W5Mo (C2/m): the biaxial strain in the (100) plane that gives the wanted mean nearest-neighbour distance

Calculations with PBEsol in GPAW are used to find the biaxial strain in the (100) plane at which W5Mo (C2/m) has a mean nearest-neighbour distance of 2.771 Å, to within 0.002 Å. Calculations are available for 0, +1.2, +2.4 and +3.6 % only.

At +1.2 %, the first run yields 2.741 Å. It is known that stretching a crystal usually moves its atoms apart. As the current value is too low, +2.4 % is run next and gives 2.756 Å.

From the last two runs, a straight line suggests about +3.6 %. The closest setting available is +3.6 %, which yields 2.771 Å. The target of 2.771 Å is met within the tolerance, and the search is stopped.